# Matching a required minimum direct gap within a set of crystals that contain germanium

This record covers a search among 12 crystals that contain germanium for a minimum direct gap of 1.94 eV within 0.10 eV. The minimum direct gap of each candidate was calculated individually, using RPBE in SIESTA. All calculations used structures previously relaxed at the PBE level. The candidates and their known mean atomic mass were as follows.

| candidate | mean atomic mass (u) |
|---|---|
| GeSnN2 (Ima2) | 55 |
| Si7Ge3 (R3m) | 41 |
| Y2SiGeO7 (Cm) | 36 |
| Si7Ge3 (Cm) | 41 |
| Si3Ge (Cm) | 39 |
| Zr2HfGeO8 (Pmm2) | 47 |
| Ge3N4 (Fd-3m) | 39 |
| MgZnSiGeO6 (R3) | 29 |
| Si5GeC6 (P3m1) | 24 |
| Ge2N2O (Cmc2_1) | 38 |
| LiGeBO4 (I-4) | 22 |
| HfTi2Ge3O9 (P4mm) | 42 |

Previous results for crystals that contain germanium had shown that a higher mean atomic mass was mostly accompanied by a smaller minimum direct gap, and the next pick was based on this. Si5GeC6 was calculated first. Its minimum direct gap came out at 3.15 eV. To bring the value down, a higher mean atomic mass was needed. MgZnSiGeO6, at 29 u, was calculated and returned 3.60 eV. Against expectation from the mean atomic mass, the result for MgZnSiGeO6 moved away from the target. The search was continued. With the result too high, the search moved to a higher mean atomic mass: Ge3N4 (39 u), which gave 1.97 eV. This crystal fulfilled the target, 1.94 eV, and the search ended after three runs.